The question was which share of Ti replaced by Hf gave TiC (rock salt) a mean nearest-neighbour distance of 2.27 Å, within 0.01 Å. It was answered with calculations using PBEsol in VASP 6.6.1. The set of settings at which runs could be made was restricted to 0, 25, 50, 75 and 100 %.

A first calculation was made at 50 %. The result was 2.23 Å.

The result was too low. With only one point, the direction was unknown, so 75 % was tried next, and it gave 2.27 Å.

This was within the tolerance of the target, and the search ended after two runs.